Locating a target band gap for BiSbO4 (Cmmm) by varying the pressure

We seek the pressure at which BiSbO4 (Cmmm) attains a band gap of 0.663 eV, within 0.005 eV, using PBEsol calculations in SIESTA 5.4.2. Calculations are, however, available only at 0, 4, 8 and 12 GPa, so the answer must be drawn from these settings alone.

We begin at 0 GPa, which gives 0.582 eV. At the extreme setting tried first, the value came out too low. This leaves only the settings on one side of it, and of these 4 GPa is the next to be tried, yielding 0.624 eV. On a linear estimate, the target should be met at approximately 7.7 GPa. The closest setting on offer is 8 GPa, and there the result is 0.664 eV. With the target met to within the tolerance, nothing further is required.

The table that follows sets out all of these runs in the sequence in which they were performed.

| pressure (GPa) | band gap (eV) |
|---|---|
| 0 | 0.582 |
| 4 | 0.624 |
| 8 | 0.664 |